### Tuning the mean nearest-neighbour distance of TaNbVN3 (Pm) by biaxial strain in the (100) plane

The question is at which biaxial strain in the (100) plane the mean nearest-neighbour distance of TaNbVN3 (Pm) equals 2.166 Å, to within 0.002 Å. It is answered by r2SCAN calculations carried out in VASP. Runs are available only at the following settings: -2.4, -1.2, 0, +1.2 and +2.4 %.

The initial calculation at 0 % yields 2.159 Å.

As stretching a crystal usually moves its atoms apart, a value that is too low indicates on which side to continue. The next run uses +2.4 % and yields 2.173 Å.

Assuming a linear dependence between the last two runs gives +1.2 %. The closest setting available, +1.2 %, yields 2.167 Å.

The result agrees with the target of 2.166 Å within the tolerance. The search is complete after three runs.